For CdS (zinc blende), the volume per atom depends on the biaxial strain in the (001) plane. The aim is a volume per atom of 25.723 Å³, within 0.030 Å³. We calculate it with PBE in CP2K. The choice of setting is limited. A run can be made at -3.6, -2.4, -1.2 and 0 % only.

The first setting is 0 %. It gives 26.156 Å³. The current value is too high. We recall that stretching a crystal usually gives it more volume. This points to -1.2 % as the next setting, and the calculation gives 25.961 Å³. On a linear estimate, the target lies at about -2.7 %. The nearest setting we can use is -2.4 %. There the value is 25.743 Å³. That value falls within the tolerance, and the search stops here.